Runs with PBEsol in Quantum ESPRESSO 7.5 are used to determine the pressure at which AlN (wurtzite) has a Grüneisen parameter of 0.69, within 0.01. Results can only be obtained for 0, 5, 10, 15 and 20 GPa.

The initial calculation, at 10 GPa, returns 0.63.

The result falls short of the target, and a second point is needed to see which way to go. At 5 GPa the value is 0.69.

This meets the target within the tolerance, so the search is complete after two runs.